In2SbAs (P-6m2): pressure required for a given density

Target: a density of 7.13 g/cm³ within 0.02 g/cm³ for In2SbAs (P-6m2). Variable: pressure. Calculations: r2SCAN, VASP 6.6.1. Only the settings 0, 1, 2, 3 and 4 GPa are available for calculation.

At 0 GPa, the first run gives 6.83 g/cm³.

It is known that pressure raises the density. With the value too low, the search moves to 1 GPa, which gives 6.94 g/cm³.

Estimate (straight line, last two runs): 2.7 GPa. Available setting closest to it: 3 GPa, with 7.14 g/cm³.

The result lies within the tolerance around the target 7.13 g/cm³. The search stops after three runs.

Summary of runs in the sequence carried out:

```
pressure (GPa)  density (g/cm³)
0                          6.83
1                          6.94
3                          7.14
```